The band gap of MoTeSe (P-6m2) should come to 0.662 eV (tolerance 0.009 eV). The biaxial strain in the (0001) plane is varied, and each setting is calculated with GLLB-SC in GPAW. Structures used here were first relaxed at the PBE+D3(BJ) level. We can set up runs at -2.25, -1.5, -0.75 and 0 % and at no other setting.

Beginning with 0 %, the value comes out at 0.682 eV. First run used the outermost setting, and the value was too high. That leaves settings on one side only. Next: -0.75 %, which gives 0.659 eV. That is within the tolerance of the target, so the search stops here.